The question was at which biaxial strain in the (100) plane the volume per atom of TaNbW2Mo2 (Amm2) reaches 16.28 Å³, within 0.03 Å³. It was answered by calculations with MACE-MPA-0 in MACE 0.3.16. Only -1.6, -0.8, 0, +0.8 and +1.6 % are available as settings for these runs.

At 0 %, the first run gave 16.61 Å³. So far the value is too high. The next setting, -0.8 %, was picked on the side indicated by the fact that stretching a crystal usually gives it more volume, and it gave 16.45 Å³. By a linear estimate through the last two runs, about -1.65 % would be needed. At -1.6 %, the nearest setting available, 16.29 Å³ was obtained. With this result the target of 16.28 Å³ is reached within the tolerance, and the search was ended after three runs.